Task: find, among 8 crystals of four elements, a crystal whose effective electron mass is 0.21 mₑ (tolerance 0.02 mₑ). Method: PBE, program: GPAW, one candidate per run. The geometries come from an earlier relaxation with r2SCAN.

The table gives the band gap of the candidates, taken from earlier calculations.

```
candidate	structure	band gap (eV)
AlCdS2Cl	P2/m	1.257
SnPbI2F2	P4mm	1.794
InCdS2Cl	P2/m	0.617
LaLuAl2O6	Pm	2.224
PbSbAsO6	P312	2.153
CaZrAl2O6	P4/mmm	1.789
GaCdS2Cl	P2/m	0.729
Hf2SiGeO8	Cmm2	2.856
```

Earlier results for crystals of four elements show that those with a larger band gap mostly have a larger effective electron mass. This guides the choice of the next candidate.

The first candidate is PbSbAsO6. Its effective electron mass comes out at 0.35 mₑ. To lower the result, CaZrAl2O6 is taken next, with a smaller band gap of 1.789 eV. It gives 0.61 mₑ. The rule of thumb fails for CaZrAl2O6, whose result moved away from the target. So the band gap is not sufficient as a guide, and the search proceeds. Since the value exceeds the target, we move to a smaller band gap and take GaCdS2Cl, whose band gap is 0.729 eV. The result is 0.22 mₑ. This crystal meets the target 0.21 mₑ within the tolerance, so it is the one sought. The search ends after three runs.